The aim here is a bulk modulus of 71 GPa for Al3GaSb4 (Pm), accurate to 1 GPa, and the setting to vary is the share of Sb replaced by As. All runs use PBEsol in VASP. It is worth stating the constraint explicitly: the only settings available for runs are 0, 25, 50, 75 and 100 %.

Starting at 0 %, we find 53 GPa. The first run used a setting at one end of the available range, and its value came out too low. Only settings on one side remain, so the next run uses 25 %. It gives 57 GPa. We are closer, though not yet there. Continuing to 75 %, we find 66 GPa. That moved toward the target without reaching it. The next run is further on, at 100 %, and gives 72 GPa. This is within the tolerance, and the search is complete after four runs. For exactly 71 GPa, interpolation between the runs gives a setting of about 95.8 %.